At which biaxial strain in the (010) plane does the minimum direct gap of AlGa5As3P3 (Pm) reach 0.7 eV, within 0.1 eV? I answer this question with LDA calculations in SIESTA. For the structures themselves I relied on a prior relaxation with PBE. I can only run the calculation at the following settings: 0, +1.2, +2.4 and +3.6 %.

I begin at 0 %, which gives 0.9 eV.

At the extreme setting I started from, the result was too high. With just one direction left open, +1.2 % is next, and it gives 0.7 eV. That meets the tolerance, and the search is complete.